The task is to find one of 14 point defects in crystals that contain gallium whose maximum gap near the Fermi level is 0.797 eV, within 0.090 eV. The maximum gap near the Fermi level is obtained from calculations with PBEsol in VASP, made for a single candidate at a time.

Earlier calculations provide the distance to the site's neighbours for every candidate, as collected below.

| candidate | crystal structure | defect | mean distance to neighbours (Å) |
|---|---|---|---|
| AlGa5N6 | R3 | As-doped, cell of 48 atoms | 2.26 |
| Al2GaInO6 | Cm | P-doped, cell of 30 atoms | 2.32 |
| GaIn3P4 | Amm2 | 8.33% Sn | 2.54 |
| Ga3As2P | P3m1 | Sn-doped, cell of 24 atoms | 2.57 |
| Ga3InN4 | P3m1 | O-doped, cell of 32 atoms | 2.10 |
| AlGa3O6 | Cm | Si-doped, cell of 30 atoms | 1.67 |
| GaN | wurtzite | S-doped, cell of 36 atoms | 2.28 |
| AlGa2N3 | Immm | Cd-doped, cell of 30 atoms | 2.24 |
| Al2Ga3N5 | Cm | Si-doped, cell of 30 atoms | 1.78 |
| GaInP2 | R3m | Hg-doped, cell of 32 atoms | 2.49 |
| Ga2AsP | R3m | 7.14% Si | 2.33 |
| Ga4As3P | P-43m | Te-doped, cell of 32 atoms | 2.70 |
| Al2Ga4AsP5 | Cm | 12.5% Sn | 2.56 |
| Ga2In3P5 | I-4m2 | 20% Te | 2.80 |

Earlier results for point defects in crystals that contain gallium show that those with a larger distance to the site's neighbours mostly have a smaller maximum gap near the Fermi level. This guides the choice among the candidates.

The first candidate is P-doped Al2GaInO6, whose maximum gap near the Fermi level comes out as 1.163 eV.

Being too high, this points towards a larger distance to the site's neighbours. The candidate Hg-doped GaInP2, with a distance to the site's neighbours of 2.49 Å, gives 0.497 eV.

Taking the last two results as lying on a straight line, one expects the target near a distance to the site's neighbours of 2.41 Å. We therefore calculate Ga2AsP with 7.14% Si, whose distance to the site's neighbours of 2.33 Å is the closest left, and obtain 0.814 eV.

With this value inside the tolerance, the crystal in question has been found.